We search for the share of Mg replaced by Ca that brings the band gap of MgHgO2 (R-3m) to 3.118 eV, within 0.020 eV, using TASK calculations in VASP. The calculations use structures relaxed with PBEsol. Only the settings 0, 33.3, 66.7 and 100 % are accessible to the calculations.

A first run at 100 % gives 3.514 eV. With the value of the first run too high at the extreme setting, the search can proceed in one direction only. It continues with 66.7 %, giving 3.337 eV. By linear estimate from the last two runs, the target lies at about 25 %. The run at 33.3 %, the nearest setting available, gives 3.169 eV. Continuing in the same direction, a run at 0 % gives 3.046 eV. The target of 3.118 eV lies between the results for 0 % and 33.3 %, which are neighbouring settings, yet neither result is within tolerance. The search ends without a match. The nearest result, 3.169 eV, comes from 33.3 %. Linear interpolation places the target at about 19 %.

The runs, listed in the order in which they were made:

| share replaced (%) | band gap (eV) |
|---|---|
| 100 | 3.514 |
| 66.7 | 3.337 |
| 33.3 | 3.169 |
| 0 | 3.046 |